Calculations with PBEsol in the unnamed code were run to find the strain along [010] under uniaxial stress that brought the transverse strain of GaInO3 (Cm) to −0.233 % within 0.050 %. The available runs covered -2, -1, +1 and +2 %, and nothing in between or beyond.

A first calculation at −1 % returned 0.265 %. Because a crystal that is stretched in one direction usually shrinks across it, and because the value so far was too high, the search continued with +2 %. This run gave −0.526 %.

A straight line through the last two runs reached the target at about +0.9 %. The nearest available setting was +1 %, which gave −0.264 %. The tolerance was met, and the search ended here.